# Finding a crystal with a wanted surface energy among films that contain cadmium

Target: a surface energy of 0.678 J/m², within 0.010 J/m², among 12 films that contain cadmium. Candidates are computed one by one using PET-OMAD-S+D3(BJ) in UPET.

Each candidate's mean nearest-neighbour distance, from earlier calculations:

```
candidate           crystal structure    film  mean nearest-neighbour distance (Å)
Cd2TeSe(11-20)                   P3m1   8.8 Å                                 2.63
ZnCdSe2(11-20)                    R3m   4.1 Å                                 2.42
ZnCd3HgTe5(010)                    Cm   6.8 Å                                 2.69
Mg4CdS5(100)                    I-4m2   4.0 Å                                 2.37
ZnCdHgS3(010)                    Imm2   4.0 Å                                 2.35
ZnCd3Se4(010)                      Cm   4.2 Å                                 2.47
CdPbTeSe(11-20)                  P3m1  11.6 Å                                 2.71
Zn4CdTe2Se3(11-20)                R3m   4.2 Å                                 2.44
CdSnO3(11-20)                     R-3   5.5 Å                                 2.05
CdS(10-10)                   wurtzite   7.2 Å                                 2.44
ZnCdHgTe3(100)                   Imm2   9.0 Å                                 2.67
ZnCdF4(010)                      Cmmm  14.0 Å                                 2.06
```

Earlier results show that, for films that contain cadmium, the surface energy is mostly lower when the mean nearest-neighbour distance is larger. This guides which candidate comes next.

For ZnCdSe2(11-20), the first candidate, the result is 0.505 J/m². Below the target, hence ZnCdHgS3(010) next, whose mean nearest-neighbour distance of 2.35 Å is smaller. Result: 0.533 J/m². Too low. Next is ZnCdF4(010), with the smaller mean nearest-neighbour distance of 2.06 Å, giving 0.585 J/m². Since the value is too low, we pick CdSnO3(11-20) with its smaller mean nearest-neighbour distance (2.05 Å) and obtain 1.401 J/m². No untried candidate has a mean nearest-neighbour distance between 2.05 Å and 2.06 Å, the range indicated by the results and the search rule. The search therefore ends after four runs without a match, with ZnCdF4(010) closest at 0.585 J/m².